Calculations with mBJ, run in VASP 6.6.1, are used here to find the biaxial strain in the (001) plane that brings the band gap of Cd2TeSe (P-4m2) to 1.568 eV within 0.006 eV. The structures themselves come from an earlier relaxation with PBE. Not every setting is open to calculation. Runs can be carried out at -4.5, -3, -1.5 and 0 % only.

Starting at -4.5 %, the calculation gives 1.454 eV. With the first run at a limit of the range and its value too low, the remaining candidates all lie on one side. Trying -3 % next gives 1.509 eV.

By a linear estimate from the last two runs, the target lies near -1.4 %. The run at -1.5 %, the nearest setting available, gives 1.554 eV. The direction was right but the distance was not, so 0 % comes next, with a result of 1.586 eV. The two neighbouring settings -1.5 % and 0 % straddle the target of 1.568 eV, but neither result is close enough to count. The smaller miss belongs to -1.5 %, with 1.554 eV. Joining the two results with a straight line puts the target at about -0.8 %.

The table below lists every run described above, in the order in which it was made.

| strain (%) | band gap (eV) |
|---|---|
| -4.5 | 1.454 |
| -3 | 1.509 |
| -1.5 | 1.554 |
| 0 | 1.586 |